### Which of the crystals of space group P-3m1 has the required maximum zone-centre phonon frequency without LO shift?

Which of 10 crystals of space group P-3m1 has a maximum zone-centre phonon frequency without LO shift of 579.52 cm⁻¹, to within 20.00 cm⁻¹? The maximum zone-centre phonon frequency without LO shift is calculated with PBEsol in VASP, one candidate at a time.

From earlier calculations, the volume per atom of each candidate is already known, as listed below.

```
candidate  volume per atom (Å³)
YGaN2                      11.9
Ca2NF                      15.4
Ir3Si2                     14.1
Cs2NaF3                    21.3
SrIn2H2                    18.8
NiSn2                      19.8
Lu2InN3                    12.9
Mg3Te2Se                   23.9
Cd3Te2Se                   25.4
K2AgBr3                    30.1
```

In earlier results for crystals of space group P-3m1, those with a larger volume per atom have mostly had a lower maximum zone-centre phonon frequency without LO shift, so we choose candidates with this in mind. We begin with Ca2NF, and its maximum zone-centre phonon frequency without LO shift is found to be 520.47 cm⁻¹. Since the value is too low, we choose Ir3Si2, with a smaller volume per atom of 14.1 Å³, and obtain 391.88 cm⁻¹. The value for Ir3Si2 lies further from the target than before. The volume per atom is evidently not all that counts, and we proceed. To bring the value up, we move to YGaN2, whose volume per atom of 11.9 Å³ is smaller. Its result is 617.67 cm⁻¹. From a linear estimate, a volume per atom of about 12.3 Å³ should hit the target. Of the remaining crystals, Lu2InN3 is closest at 12.9 Å³, and its result is 578.97 cm⁻¹. The search is complete: Lu2InN3 gives 578.97 cm⁻¹, found after four runs.